# The minimum direct gap of crystals that contain antimony: a search for a target value

Here we search among crystals. There are 11 crystals that contain antimony to choose from. We want a minimum direct gap of 0.404 eV (within 0.060 eV). Each calculation uses CP2K with PBE+D3 and covers one candidate. Keep in mind where the structures come from. They were relaxed earlier with PBE+D3(BJ).

Below is the known mean atomic mass of each candidate.

| candidate | structure | mean atomic mass (u) |
|---|---|---|
| Al2SbAsO8 | P222 | 31.6 |
| Sb4S4I3Br | Pm | 89.7 |
| Sb4Te3S3 | Cm | 96.6 |
| Bi3SbTe3S3 | Pm | 122.8 |
| SbSBr | Pnma | 77.9 |
| In2Sb2Te3Se3 | Cm | 109.3 |
| Bi2Sb2Te2Se3S | Pm | 118.6 |
| Bi3SbTe6 | Cm | 151.4 |
| Sb2Se3 | Pnma | 96.1 |
| Bi2Sb2Te5S | Pm | 133.2 |
| Bi2Sb4Te3Se6 | C2/m | 117.4 |

Among crystals that contain antimony, a higher mean atomic mass mostly goes with a smaller minimum direct gap. This guides our choice.

We begin with Al2SbAsO8. Its calculated minimum direct gap is 2.637 eV.

Since the value exceeds the target, the next candidate should have a higher mean atomic mass. This is Bi2Sb2Te2Se3S, at 118.6 u, which yields 0.527 eV.

A linear estimate gives a mean atomic mass of about 123.7 u. We choose Bi3SbTe3S3, whose mean atomic mass of 122.8 u is the closest remaining. The calculation gives 0.391 eV.

This crystal meets the target, 0.404 eV, and we stop after three runs.